### Worked exercise: setting the volume per atom of NiCu7 (Fm-3m) through the biaxial strain in the (001) plane

The exercise asked at which biaxial strain in the (001) plane the volume per atom of NiCu7 (Fm-3m) reached 11.01 Å³, within 0.01 Å³. Calculations with PBEsol in VASP were used to answer it. The available settings were -2.4, -1.6, -0.8 and 0 %, and no calculations were made between or beyond them.

We began at -1.6 % and obtained 11.07 Å³. Given a value that was too high, and given that stretching a crystal usually gives it more volume, the search moved to -2.4 %. The calculation returned 11.01 Å³. The value was within the tolerance of the target, which ended the search.